The task is to find, among 13 crystals that contain oxygen, a crystal whose density is 11.191 g/cm³ within 0.100 g/cm³. The calculations use PBEsol in VASP. They are done one candidate at a time.

The candidates and their known mean atomic mass:

| candidate | mean atomic mass (u) |
|---|---|
| LaTa2AgO7 (P4/mmm) | 65.52 |
| TaVO5 (P2_1/m) | 44.56 |
| GeO2 (Pbca) | 34.88 |
| Ti3ZnCdO8 (R3m) | 34.57 |
| Sr2NbRuO6 (P4/mmm) | 46.52 |
| Ba8P4H2O (I4/mmm) | 82.70 |
| Ba2Ni2S2OF2 (I4/mmm) | 56.68 |
| Mg4GeSnO8 (P3m1) | 29.75 |
| MoSeO4 (Cmmm) | 39.82 |
| Ir2Pb2O7 (Fd-3m) | 82.80 |
| Ca2TiReO6 (Fm-3m) | 41.02 |
| ZrSnO4 (Pmmn) | 45.66 |
| Na2SiO3 (Cmc2_1) | 20.34 |

Earlier results on crystals that contain oxygen help here. Where the mean atomic mass is higher, the density is mostly higher. The next candidate is chosen on this basis. The first candidate is LaTa2AgO7. Its density comes out as 7.500 g/cm³. Below the target, so we move to a higher mean atomic mass. Ir2Pb2O7 (82.80 u) yields 11.179 g/cm³. This is the crystal we wanted. No further candidates are needed.